**The mean nearest-neighbour distance of Mn2AlB2 (Cmmm) as a function of share of Mn replaced by V, with a search for a target value**

For Mn2AlB2 (Cmmm), I want the share of Mn replaced by V that puts the mean nearest-neighbour distance at 2.0118 Å, within 0.0030 Å. The runs use PBEsol in VASP. The available settings are 0, 25, 50, 75 and 100 %, and I have no runs between them.

Starting at 0 %, I get 1.9918 Å. The first run uses the setting at one end of the range and gives a value that is too low. Only settings on one side remain, so 25 % comes next. It gives 1.9966 Å. The last step went the right way but not far enough, so I go on to 50 %. It gives 2.0138 Å. It meets the target of 2.0118 Å within the tolerance, so I made no further runs.

For reference, here are all of these runs in the order in which I carried them out.

```
share replaced (%)  mean nearest-neighbour distance (Å)
0                                                1.9918
25                                               1.9966
50                                               2.0138
```